### Finding a target formation energy among crystals that contain strontium

Among 15 crystals that contain strontium, I looked for one with a formation energy of −1.07 eV/atom to within 0.10 eV/atom, running vdW-DF-C09 in SIESTA on one candidate after the other. Every candidate has a known mean atomic mass, shown in the following table.

| candidate | structure | mean atomic mass (u) |
|---|---|---|
| Sr3SbAs | Pm-3m | 91.91 |
| Sr2HfPbO6 | P4/mmm | 65.69 |
| Sr3CaZn2W2O12 | P1 | 49.67 |
| SrFeCO2 | P4/mmm | 37.49 |
| SrHfO3 | P4/mbm | 62.82 |
| Sr2TaS2O2 | Imm2 | 64.62 |
| Sr2TiSnO6 | P4/mmm | 43.78 |
| SrZrO3 | I4/mcm | 45.37 |
| SrCaSn | Pnma | 82.14 |
| SrHgCl3 | R3c | 78.91 |
| SrCaZnWO6 | Pc | 47.29 |
| Sr2TaBiO6 | P2_1/c | 66.12 |
| BaSrCl2F2 | R-3m | 55.64 |
| SrHfSnPbO6 | P4/mmm | 68.80 |
| Ba2SrSn3O9 | Cmmm | 57.49 |

In earlier results for crystals that contain strontium, the mean atomic mass and the formation energy mostly rise together. A higher mean atomic mass therefore points to a higher formation energy, and that guides the choice.

Starting with Sr3CaZn2W2O12, the calculated formation energy is −2.90 eV/atom. Since the value falls short, a candidate with a higher mean atomic mass comes next. That is SrHgCl3 (78.91 u), which gives −1.80 eV/atom. The result is below the target, so I moved to a crystal with a higher mean atomic mass, namely Sr3SbAs at 91.91 u. It gives −0.99 eV/atom. With this result inside the tolerance, the search is complete after three runs.